We look for the crystal among 10 films that contain gallium whose ionisation energy is 5.331 eV, within 0.040 eV, and calculate the ionisation energy of one candidate at a time with r2SCAN in VASP 6.6.1. For each candidate, earlier calculations already provide the band gap. The following table summarises these values.

| candidate | crystal structure | film | band gap (eV) |
|---|---|---|---|
| Al2GaSb2As(010) | Imm2 | 6.4 Å | 0.4 |
| GaInAsN(11-20) | P3m1 | 5.6 Å | 0.7 |
| GaAlP2(11-20) | P3m1 | 9.6 Å | 2.0 |
| Ga4Sb3As(010) | Cm | 8.5 Å | 0.9 |
| AlGaIn4N6(010) | Cm | 5.1 Å | 0.5 |
| Sr2GaSbO6(100) | I4/m | 8.3 Å | 1.7 |
| MgScGaO4(11-20) | R3m | 4.9 Å | 3.6 |
| Ga3As2P(100) | I-4m2 | 6.0 Å | 0.5 |
| AlGaIn2P4(010) | Cm | 6.1 Å | 0.9 |
| Ga6SbAs5(10-10) | P31m | 6.1 Å | 0.9 |

Among films that contain gallium, a larger band gap mostly goes with a higher ionisation energy, as earlier results show. The search uses this to pick candidates.

1. For the first candidate, AlGaIn2P4(010), the calculation gives 5.631 eV.
2. Since the value is too high, the search moves to AlGaIn4N6(010), whose band gap is smaller at 0.5 eV. Its result is 4.933 eV.
3. The last two results, joined by a straight line, reach the target at a band gap of about 0.7 eV. Next comes GaInAsN(11-20), the closest left at 0.7 eV, which gives 5.335 eV.

This crystal is the one the search looks for, so the search ends.